### Finding the strain along [100] under uniaxial stress at which AgNO2 (Imm2) reaches a target volume per atom

We determine at what strain along [100] under uniaxial stress the volume per atom of AgNO2 (Imm2) comes to 13.067 Å³ within a tolerance of 0.010 Å³. The calculations are carried out with PET-MAD-S 1.6+D3(BJ) in UPET. Runs are available at -1.2, 0, +1.2 and +2.4 % and at no other setting.

A first calculation at +2.4 % gives a value of 13.169 Å³. As the current result is too high and stretching a crystal usually gives it more volume, the search continues on the side this indicates, with 0 %. That run gives 12.975 Å³. The linear estimate from the last two runs places the target at roughly +1.1 %, so the next run is made at +1.2 %, the nearest setting available. It gives 13.069 Å³. The target of 13.067 Å³ is thus met within the tolerance, which concludes the search.